Finding the share of Al replaced by Ga that gives AlN (rock salt) a wanted volume per atom

We want to find the share of Al replaced by Ga at which the volume per atom of AlN (rock salt) reaches 8.6 Å³, within 0.1 Å³. To answer this, we run calculations with PBEsol in VASP 6.6.1. The calculations are possible at 0, 25, 50, 75 and 100 % and at no other setting.

We begin with a run at 75 %, which gives 9.1 Å³. We are above the target but cannot yet tell which way to go, so we run at 50 % as well. This gives 8.9 Å³. The last change helps but falls short, so the next run goes further, to 0 %. It yields 8.3 Å³. Drawing a straight line through the last two results, we place the target at about 25 %. At 25 %, the nearest setting we can use, the result is 8.6 Å³. This lies within the tolerance of the target, so the search ends after four runs.